## Films with (11-20) faces with a target electron affinity: a computational search

A crystal with an electron affinity of 2.5 eV within 0.1 eV is sought among 12 films with (11-20) faces. The calculations, performed one candidate at a time, employ PBE in GPAW. Earlier calculations provide the band gap for every candidate, as summarised in the following table.

```
candidate        crystal structure                     film  band gap (eV)
Cd2SeS(11-20)                 P3m1                    4.3 Å           2.21
InBPN(11-20)                   R3m                   10.2 Å           0.26
CaGa2Sb2(11-20)               R-3m                    8.7 Å           0.23
GaAgSbCl(11-20)                R3m                    8.7 Å           1.49
GeTe(11-20)                      –  13 Å, Ge at the surface           0.67
La2WO6(11-20)                  R-3                    6.4 Å           3.23
CaCuP(11-20)              P6_3/mmc                    6.1 Å           0.49
ZnSiN2(11-20)                 R-3m                    8.5 Å           1.25
ScCuTe2(11-20)                P3m1                    6.3 Å           0.50
SiGe3(11-20)                  P3m1          4.0 Å, H-capped           2.60
CaHfPN(11-20)                  R3m                    5.3 Å           1.29
MnCdTe2(11-20)                 R3m                    4.6 Å           0.67
```

Earlier results for films with (11-20) faces show that those with a larger band gap mostly have a smaller electron affinity. This tendency guides the choice of candidates.

The initial candidate, Cd2SeS(11-20), returns an electron affinity of 3.8 eV.

This result is too high, so a crystal with a larger band gap is chosen next: La2WO6(11-20), with a band gap of 3.23 eV. It gives 2.5 eV.

Accordingly, this is the crystal in question, and the search ends here.